The target is a volume per atom of 14.747 Å³ for Mn3Cu3Sn2 (Amm2), with a tolerance of 0.200 Å³. We vary the share of Cu replaced by Au and calculate each setting with PBE in GPAW. For this question the available settings are 0, 33.3, 66.7 and 100 %. Intermediate values cannot be run.

Our starting point is 100 %, which gives 18.395 Å³. Because the first run already sat at the end of the range and came out too high, every remaining setting lies on one side of it. We therefore continued with 66.7 % and obtained 16.923 Å³.

The result moved toward the target without reaching it. Going further, to 0 %, gives 14.760 Å³. That is close enough to the target of 14.747 Å³, and the search stops after three runs.